At which biaxial strain in the (001) plane does the mean nearest-neighbour distance of Co3S4 (Fd-3m) reach 2.1696 Å, within 0.0005 Å? I ran PBE calculations in GPAW 26.7.0 to find out. The runs are limited to the following settings: 0, +0.5, +1 and +1.5 %.

At +1.5 % the result is 2.1800 Å. Stretching a crystal usually moves its atoms apart. Given that the value is too high, +1 % is the sensible next setting, and it gives 2.1759 Å. Drawing a straight line through the last two results puts the target near +0.23 %. I ran the nearest setting, 0 %, and got 2.1696 Å. That meets the target of 2.1696 Å within the tolerance. The search is finished.